For Al3Ga2P4N (Cm), we look for the biaxial strain in the (100) plane at which the band gap equals 0.941 eV to within 0.004 eV. Each run uses PBEsol in VASP 6.6.1. Runs are possible only at -1.5, -1, -0.5 and 0 %, so the answer is limited to these settings.

A first run at 0 % yields 1.027 eV. Run one was made at the edge of the available settings. Its value was too high, which leaves settings on one side only. Setting -0.5 % comes next and gives 1.001 eV. A straight line through the last two runs reaches the target at about -1.65 %. The nearest available setting is -1.5 %, which gives 0.938 eV. The result is close enough to 0.941 eV, and no further runs are needed.